# Searching among crystals that contain lead for a target band gap

The aim is to find which of 13 crystals that contain lead has a band gap of 0.9 eV, within 0.1 eV. The band gap is calculated for one candidate at a time with LDA in GPAW 26.7.0. All structures used here had first been relaxed with PBE. The following table gives the known mean atomic mass of each candidate.

| candidate | mean atomic mass (u) |
|---|---|
| SnPbO3 (cubic perovskite) | 74.8 |
| Pb2SeS (P4mm) | 131.4 |
| Sr2HfPbO6 (Pmm2) | 65.7 |
| SnPbTeS (R3m) | 121.4 |
| Pb5TeS4 (C2/m) | 129.2 |
| BaSr3Pb4 (Cm) | 153.6 |
| MgPbTeSe (R3m) | 109.5 |
| TiSnPb2O6 (Fm-3m) | 67.7 |
| SrTiSnPbO6 (P4_2/mmc) | 55.7 |
| SnPb3F10 (Pmmm) | 66.4 |
| PbS (rock salt) | 119.6 |
| AgPb3 (Cu3Au type) | 182.4 |
| PbAs2S4 (Pnma) | 69.3 |

Earlier results for crystals that contain lead show that those with a higher mean atomic mass mostly have a smaller band gap. This was used to guide the choice of the next candidate.

The first calculation, for PbS, gives 0.3 eV.

Because this is too low, we move to a lower mean atomic mass and calculate MgPbTeSe, whose mean atomic mass is 109.5 u. This gives 0.4 eV.

A linear estimate from the last two results points to a mean atomic mass of about 59.0 u. The closest remaining candidate is SrTiSnPbO6, with 55.7 u, which gives 2.4 eV.

This is too high, so a crystal with a higher mean atomic mass is next: SnPbO3, whose mean atomic mass is 74.8 u. It gives 0.9 eV.

The calculation for SnPbO3 gives 0.9 eV, which meets the target of 0.9 eV. In total, four runs were needed.